Take Li3Ag2F5 (Immm). Which biaxial strain in the (001) plane gives it an effective hole mass of 2.18 mₑ, to within 0.02 mₑ? We'll find out by running PBEsol+D3(BJ) in SIESTA 5.4.2. We didn't relax the structures in this step. They'd been relaxed with PBEsol before. The choices are -1.6, -0.8, 0, +0.8 and +1.6 %. Those are the only settings we can run.

Start with 0 %. It comes out at 2.27 mₑ.

We're above the target. Which way to move? One run can't say. So we try +1.6 %, and get 2.48 mₑ.

Put a straight line through those two points. The target sits at roughly -0.69 %. We run -0.8 %, the nearest setting, and get 2.22 mₑ.

Right direction, too small a step. Next is -1.6 %. Result: 2.12 mₑ.

So the search ends without a match. The target is 2.18 mₑ. It sits between -1.6 % and -0.8 %. There is no setting between those two. The best we have is -0.8 %, which gives 2.22 mₑ. A linear estimate puts the target at about -1.12 %.